## Which of the crystals that contain zinc has the wanted effective electron mass

Which of 14 crystals that contain zinc has an effective electron mass of 0.503 mₑ, within 0.020 mₑ? The effective electron mass is calculated for one candidate at a time, with PBEsol in the unnamed plane-wave code. The following table gives the band gap of each candidate. All values come from earlier calculations.

| candidate | structure | band gap (eV) |
|---|---|---|
| Zn3In3AsP2Te3 | Cm | 0.41 |
| MgZnCd6Hg2Se10 | P1 | 0.33 |
| Sr2ZnH6 | I4/mmm | 1.07 |
| ZnGa2Se4 | I-4 | 1.45 |
| HfZnO3 | R-3 | 3.89 |
| Mg3Zn3Se2S4 | P3m1 | 1.70 |
| MgZn2Te3 | P6_3mc | 1.33 |
| MgZnF4 | I4_1md | 4.61 |
| SrZnSn2O6 | R3 | 1.70 |
| ZnCr2O4 | I4_1/amd | 1.23 |
| Mg5ZnSe6 | P4/mmm | 0.56 |
| Zn5Te2S3 | C2 | 1.48 |
| ZnCd2Te3 | Cmc2_1 | 0.84 |
| ZnAlNO | Pca2_1 | 2.21 |

Earlier results for crystals that contain zinc show a trend. Those with a larger band gap mostly have a larger effective electron mass. This guides the choice of the next candidate.

1. Mg3Zn3Se2S4 is calculated first. It gives 0.176 mₑ.
2. The result is below the target. HfZnO3 has a larger band gap (3.89 eV) and is tried next. It gives 0.387 mₑ.
3. Too low. So the next pick has a larger band gap. MgZnF4, with 4.61 eV, gives 0.489 mₑ.

The target was 0.503 mₑ. This crystal meets it. No further candidates are needed.